The question for ZrZn2 (cubic Laves) is this: at which pressure does its density come to 7.577 g/cm³, within 0.020 g/cm³? Calculations with r2SCAN in GPAW will tell us. We should keep in mind that runs are possible only at 0, 2, 4 and 6 GPa.

The first run, at 0 GPa, gives 7.443 g/cm³. We know that pressure raises the density. With the current value too low, this points us toward 2 GPa, and the run there gives 7.572 g/cm³. Since this is within the tolerance of the target, the search ends at this point.